We look for the biaxial strain in the (0001) plane that brings the mean nearest-neighbour distance of SiC (P6_3mc) to 1.880 Å, to within 0.002 Å, with PET-OMAD-S+D3(BJ) calculations run in UPET 0.3.1. You can run the calculation at -3, -1.5, 0, +1.5 and +3 %, but at no other setting.

At 0 %, the first result is 1.875 Å. So far the result is too low, and stretching a crystal usually moves its atoms apart. The search therefore moves to +3 % and obtains 1.889 Å. A linear estimate based on the last two runs gives about +1.1 %. The closest setting available is +1.5 %, with 1.886 Å. Result: no suitable setting. The target 1.880 Å falls between the results of the adjacent settings 0 % and +1.5 %, both outside the tolerance. Best is 0 %, with 1.875 Å, and a linear estimate gives about +0.7 %.